Among 15 crystals that contain potassium, I looked for one with a maximum zone-centre phonon frequency without LO shift of 141.9 cm⁻¹, within 30.0 cm⁻¹, calculating one at a time with MACE-MPA-0 in MACE. From calculations done before, the mean nearest-neighbour distance of each candidate is as follows:

```
candidate,structure,mean nearest-neighbour distance (Å)
CsKNb2O6,P4/mmm,2.227
KLiTaNbO6,R3,2.010
KGa9Co2,P6/mmm,2.553
KBiTe2,R-3m,3.277
KYTaAlO6,P4mm,2.071
KBiO3,cubic perovskite,2.332
K2SnI6,P4/mnc,3.103
KNiF3,cubic perovskite,2.203
KLaZrHfO6,F-43m,2.237
KScTi2O6,Fm-3m,2.091
KLaTa2O6,P4/mmm,2.184
KZr2BiO6,P4/mmm,2.249
KHgAs3O6,R3,1.901
KScSn2O6,Amm2,2.111
K2NbBiO6,R3,2.173
```

To choose, I relied on what earlier results show for crystals that contain potassium: where the mean nearest-neighbour distance is larger, the maximum zone-centre phonon frequency without LO shift is mostly lower.

I started with KHgAs3O6, which gave 764.4 cm⁻¹. That is too high, so the next candidate needed a larger mean nearest-neighbour distance: K2SnI6, with 3.103 Å. It gave 145.8 cm⁻¹. That matches the target of 141.9 cm⁻¹, so the search among the crystals ended here after two runs.